This search asks which biaxial strain in the (010) plane gives CuSbSe2 (Pnma) a band gap of 0.524 eV, with a tolerance of 0.006 eV. The answer comes from a series of calculations with PBE in VASP 6.6.1. Only -3, -2, -1 and 0 % are available as settings for the runs, and any answer must be chosen from among them.

A first run at 0 % gives us 0.535 eV. Since the first run sat at the edge of the available settings and its value was too high, all remaining candidates lie on one side. Of these, -1 % comes next, and it gives 0.520 eV. The result lies within the tolerance, which means the search is finished. Reaching 0.524 eV took two runs. By interpolating between our results, we find that exactly 0.524 eV corresponds to about -0.73 %.